### Tuning the uniaxial stress of TiPd3 (Cu3Au type): a search over strain along [001] under uniaxial stress

To find the strain along [001] under uniaxial stress giving TiPd3 (Cu3Au type) a uniaxial stress of 3.10 GPa (tolerance 0.30 GPa), a series of vdW-DF-cx calculations was carried out in SIESTA. Calculations are available only at -1.6, -0.8, +0.8 and +1.6 %.

At -1.6 %, the first calculation gives -2.95 GPa.

At this stage the result is too low. It is known that more stretching needs more tensile stress, so the search moved to -0.8 %, which gave -1.56 GPa.

A straight line through the last two runs reaches the target at about +1.88 %. The nearest available setting is +1.6 %, which gives 2.99 GPa.

The result is within the tolerance, and no further runs are needed.